Calculations with PBEsol, performed in VASP 6.6.1, are used to determine the thickness of a film with (110) faces at which MgSiP2 (I-42d) attains a mean nearest-neighbour distance of 2.23 Å, to within 0.01 Å. The set of settings at which calculations were possible is limited to 4.1, 8.1, 12.2 and 16.2 Å.

A first run is made at 8.1 Å, giving 2.28 Å. This value is too high. Since a single run does not indicate in which direction to proceed, a second calculation is made at 4.1 Å, which yields 2.23 Å. With this result inside the tolerance, the search is complete after two runs.